Al3SbAsP (P3m1): biaxial strain in the (0001) plane required for a given band gap

We look for the biaxial strain in the (0001) plane at which Al3SbAsP (P3m1) has a band gap of 0.901 eV, within 0.040 eV. The runs use LAK in VASP. Only the following settings are available for calculation: -4.5, -3, -1.5 and 0 %.

First run: 0 %, result 1.124 eV. The first run, made at the end of the available range, gave too high a value. This leaves the settings on one side only. Of these, −3 % is next, and it yields 0.641 eV. A line through the last two points meets the target at about −1.4 %. The run at −1.5 %, the nearest setting, yields 0.910 eV. The deviation from the target 0.901 eV is within the tolerance. The search ends here.